Calculations with SevenNet-l3i5 in SevenNet 0.13.0 were made one candidate at a time to find which of 16 crystals that contain oxygen had a mean nearest-neighbour distance of 1.5309 Å, with a tolerance of 0.0300 Å. For every candidate, the mean atomic mass had been known beforehand. The values are given below.

```
candidate          structure  mean atomic mass (u)
SrHfO3      cubic perovskite                    63
HfTiO4                 P-4m2                    48
LuSiO                   R-3m                    73
HfNbO4                I4_1md                    56
LuYTa2O8                  C2                    63
HfSi2SnO8                P-4                    40
InBiO3                  Pnma                    74
ZrTi3O8                 P3m1                    30
Hf2SiSnO8               Pmm2                    53
Hf3SnO8                P-4m2                    65
ZrHfO4                  C2/m                    56
NaHO                     R3m                    13
Ba2ZnWO6               Fm-3m                    62
HfIrRu2O8               P2/m                    58
LaGa3B4O12               R32                    29
ZrHf2NbO8               C222                    56
```

Previous results had indicated that, among crystals that contain oxygen, a higher mean atomic mass usually meant a larger mean nearest-neighbour distance, and candidates were chosen with this in view. The first crystal calculated was ZrTi3O8. Its mean nearest-neighbour distance came out at 1.8301 Å. Too high a value led to NaHO, whose mean atomic mass of 13 u was lower. The calculation gave 1.4095 Å. Too low a value led to LaGa3B4O12, whose mean atomic mass of 29 u was higher. The calculation gave 1.5214 Å. It was thus the crystal that had been looked for, with a result matching the target of 1.5309 Å.